## Search over strain along [010] under uniaxial stress for a target band gap of W3MoSe6S2 (Pm)

Target: band gap of W3MoSe6S2 (Pm) equal to 1.306 eV, within 0.006 eV. The strain along [010] under uniaxial stress needed is found from GFN1-xTB calculations in tblite. The available settings are limited to -1.5, 0, +1.5 and +3 %.

Starting at 0 %, a value of 1.322 eV is found. The value is above the target. A second run at +3 % is made to find the direction and gives 1.219 eV. The target lies between the results at 0 % and +3 %, so +1.5 % is taken next. It gives 1.306 eV. The value is within the tolerance, and the search was stopped here, after three runs.